Among 16 crystals that contain magnesium, the aim is to find a crystal with a band gap of 2.3 eV, within 0.2 eV. The calculations use LDA in FLEUR and treat one candidate at a time. The calculations start from structures that had been relaxed beforehand with r2SCAN. The following table lists the candidates and their mean atomic masses, which are already known.

| candidate | structure | mean atomic mass (u) |
|---|---|---|
| Mg2Cd4Se3S3 | P3m1 | 69.28 |
| Mg3SeS2 | Cmcm | 36.00 |
| MgGeP2 | I-42d | 39.72 |
| Mg2AgSb | Heusler | 69.56 |
| Mg4Zn3O7 | R-3m | 28.95 |
| MgSnAs2 | I-42d | 73.21 |
| MgWN2 | P6_3/mmc | 59.04 |
| LiMgAs | half-Heusler | 35.39 |
| Mg4ZnSnO6 | P-3m1 | 31.44 |
| MgF2 | rutile | 20.77 |
| CaMgSe2 | C2/m | 55.58 |
| MgH2 | Pbcn | 8.77 |
| La2Mg3Cd5 | Amm2 | 91.28 |
| YMg2PC | P4mm | 36.10 |
| MgCuO2 | P-6m2 | 29.96 |
| MgCl2 | rutile | 31.74 |

Since earlier results for crystals that contain magnesium show that those with a higher mean atomic mass mostly have a smaller band gap, the mean atomic mass of each candidate offered a guide to where its band gap would lie.

MgSnAs2 is calculated first. Its band gap is 0.4 eV.

The result is too low. Turning to a lower mean atomic mass, the next candidate is CaMgSe2 (55.58 u), which gives 1.9 eV.

This is below the target, and YMg2PC is chosen next for its lower mean atomic mass of 36.10 u. It yields 0.0 eV.

The result for YMg2PC moved away from the target, against the rule of thumb, so the mean atomic mass is not all that counts. The search continues. With the value too low, a candidate with a lower mean atomic mass follows. MgF2, whose mean atomic mass is 20.77 u, gives 6.9 eV.

A straight line through the last two results puts the target at a mean atomic mass of about 30.99 u. Of the candidates left, Mg4ZnSnO6 comes nearest (31.44 u), and it gives 0.6 eV.

The last two results, joined by a straight line, point to a mean atomic mass of about 28.56 u. Running Mg4Zn3O7 (28.95 u), the nearest remaining, gives 2.4 eV.

This is the crystal sought, since its result meets the target of 2.3 eV.